### Which biaxial strain in the (0001) plane gives MoTe2 (P6_3/mmc) the wanted strain normal to the plane

The target is a strain normal to the plane of -0.7 % for MoTe2 (P6_3/mmc), with a tolerance of 0.1 %. The setting varied is biaxial strain in the (0001) plane. Each run is an LDA calculation in SIESTA. No setting other than -2, -1, +1 and +2 % is open for a run.

The first calculation is done at -2 %. It gives 1.1 %. So far the result is too high. Since a crystal that is stretched in a plane usually gets thinner across it, the search moves to -1 %. The value there is 0.6 %. A linear estimate from the last two runs puts the target near +1.6 %. The run is made at +2 %, the closest available setting. The result is -1.1 %. A straight line through the last two runs reaches the target at about +1.3 %. The nearest available setting is +1 %. It gives -0.5 %. Between +1 % and +2 % there is no further setting. The target of -0.7 % lies between their two results. Each misses it by more than the tolerance. The closer is +1 %, giving -0.5 %. A linear estimate places the target near +1.3 %.